We search 10 crystals that contain nitrogen for one with a band gap of 1.820 eV, within 0.100 eV. Each candidate is calculated separately with r2SCAN in GPAW. The structures were relaxed beforehand with PBE. Each candidate's mean atomic mass is given here:

```
candidate	structure	mean atomic mass (u)
Al5Ga3N8	P-4	29
GaIn5As2N4	Cm	71
TaN	WC type	97
AlIn2BN4	Cm	40
Al3Ga3In2N8	Pm	39
Sc5In2N7	C2/m	39
Ge2SiN4	R3m	33
YAlGaN3	Imm2	38
Al5GaN6	R3	24
NaFeN	P6_3mc	31
```

Earlier results for crystals that contain nitrogen show that a higher mean atomic mass mostly goes with a smaller band gap. This guides the choice.

For Al5GaN6, the first candidate, the band gap is 4.264 eV.

Since the result is too high, the next candidate has a higher mean atomic mass: GaIn5As2N4, at 71 u, giving 0.000 eV.

Below target. AlIn2BN4 has a lower mean atomic mass, 40 u, and gives 0.861 eV.

Too low. Next is Al5Ga3N8, whose mean atomic mass is lower, at 29 u. The result is 3.649 eV.

From the last two results, a straight line gives about 36 u for the mean atomic mass. We take YAlGaN3 (38 u) and get 1.819 eV.

That matches 1.820 eV. The search ends after five runs.